Question: which share of La replaced by Sc gives LaAlO3 (cubic perovskite) a volume per atom of 9.640 Å³, to within 0.080 Å³? Runs with MACE at the MACE-MPA-0 level settle it. No setting other than 0, 25, 50, 75 and 100 % can be run.

The run at 75 % comes first and gives 9.959 Å³.

The value is too high. With only one point, the direction is unclear, so we try 25 %, which gives 10.744 Å³.

A linear estimate from the last two runs puts the target at about 95 %, so we run the closest setting, 100 %, and get 9.586 Å³.

That is within tolerance, so no further run is needed. The search took three runs.